Looking through crystals of space group Pnma for a target value of density

Question: which of 8 crystals of space group Pnma has a density of 6.2 g/cm³, within 0.1 g/cm³? The density is calculated for one candidate at a time, with PBE+D3(BJ) in VASP. Candidates with their known mean atomic mass:

```
candidate	mean atomic mass (u)
YAlRh	73
SnS	75
GeSe	76
BiSI	123
Ni2Si	48
GeS	52
TiSi	38
Bi	209
```

Earlier results for crystals of space group Pnma show that those with a higher mean atomic mass mostly have a higher density. This guides the choice.

First candidate: BiSI, with a density of 6.8 g/cm³. The result is above target. Next comes SnS, whose mean atomic mass is lower at 75 u, and it gives 5.3 g/cm³. The result is below target. Next comes GeSe, whose mean atomic mass is higher at 76 u, and it gives 5.3 g/cm³. Closest so far: BiSI, at 6.8 g/cm³. The search rule and the results point to a mean atomic mass from 76 u to 123 u for the wanted crystal, and no untried candidate has one in that range. Search closed after three runs with no crystal found.